The aim is the uniaxial strain along z at which TlBr (CsCl type) has a pressure of -0.29 GPa (tolerance 0.04 GPa). Runs were done with PBE in the unnamed plane-wave code. The setting can only take the values -2.5, -2, -1.5, -1, -0.5, +0.5, +1, +1.5, +2, +2.5 and +3 %.

I began at +1 % and got -0.20 GPa. The last value is too high, and stretching a crystal lowers the pressure in it. The next setting is therefore +1.5 %, with a result of -0.29 GPa. This meets the target within the tolerance. Total: two runs.